We look among 13 crystals of space group I-42d for one with a band gap of 1.052 eV, within 0.100 eV. The candidates are calculated one after the other with r2SCAN+D3(BJ), using the unnamed code.

For each candidate, the volume per atom is already known from previous calculations. These values are collected below.

| candidate | volume per atom (Å³) |
|---|---|
| AlAgTe2 | 30.17 |
| CuBS2 | 13.85 |
| BeSnP2 | 19.56 |
| SiO2 | 14.47 |
| Hf2InPt2Sb | 21.06 |
| SiS2 | 21.61 |
| Tl2GeTe | 34.62 |
| InAgS2 | 24.22 |
| SiSe2 | 25.50 |
| CuPN2 | 9.45 |
| GaCuTe2 | 26.83 |
| AgInTe2 | 33.47 |
| Sc2GeTe | 31.53 |

Earlier results for crystals of space group I-42d show that those with a larger volume per atom mostly have a smaller band gap. This guides the choice of the next candidate. Starting with BeSnP2, we obtain a band gap of 1.178 eV. As the result lies above the target, the next choice is Hf2InPt2Sb, with a larger volume per atom of 21.06 Å³. It gives 1.032 eV. Since this agrees with 1.052 eV, the crystal sought has been found, after two runs.